The task was to find the share of Ni replaced by Pd that brought the mean nearest-neighbour distance of Ni2CuSn (Heusler) to 2.63 Å, within 0.01 Å. Calculations were done with MACE-MPA-0 in MACE. The search was limited to the settings for which runs were possible, namely 0, 25, 50, 87.5 and 100 %.

Starting at 87.5 %, we obtained 2.68 Å. The value was above the target, and the direction was not yet known, so we tried 25 % next. This gave 2.63 Å. This was within the tolerance, and the search ended after two runs.